**Search for the pressure that gives AlAs (zinc blende) a target lattice parameter a**

The question is at which pressure the lattice parameter a of AlAs (zinc blende) reaches 5.681 Å, within 0.008 Å. Calculations with MACE-MPA-0 in MACE answer it. No runs can be made at settings other than 0, 2, 4 and 8 GPa.

At 0 GPa, the first run gives 5.718 Å. The last result was too high. It follows from physics that pressure usually shortens the lattice parameters. The search accordingly proceeds to 2 GPa. The run gives 5.676 Å. This matches the target of 5.681 Å closely enough. The search ends.